Worked exercise: setting the electron affinity of Ge (P6_3/mmc) through the thickness of a hydrogen-capped film with (11-20) faces

For Ge (P6_3/mmc), the question was which thickness of a hydrogen-capped film with (11-20) faces would bring the electron affinity to 3.5 eV, within 0.1 eV. Runs with PBE in Quantum ESPRESSO 7.5 were made to settle it. The available settings were 4.1, 8.1, 12.2 and 16.2 Å, and no calculations were made between or beyond them.

A first run was made at 16.2 Å. It gave 3.7 eV. With the first run at the end of the available range and its result too high, every remaining candidate lay on one side. We took 12.2 Å next and obtained 3.5 eV. This was within the tolerance of the target, and the search ended after two runs.